Adjusting biaxial strain in the (0001) plane to reach a target band gap in K2CaC2O6 (R-3m)

For K2CaC2O6 (R-3m), the biaxial strain in the (0001) plane is sought at which the band gap equals 6.539 eV to within 0.009 eV. The calculations employ mBJ and were run in VASP. Prior to these calculations, the crystal structures had been relaxed with r2SCAN. Calculations can be carried out only at the following settings: -3, -1.5, 0, +1.5 and +3 %.

The initial run was made at 0 % and produced 6.710 eV. This value is too high, and a single run does not show in which direction to proceed. A second run was therefore made at −3 %, giving 6.733 eV. The last step went in the wrong direction, so the next run was made on the other side, at +3 %. It gave 6.545 eV. The result is within the tolerance, so no further runs are required.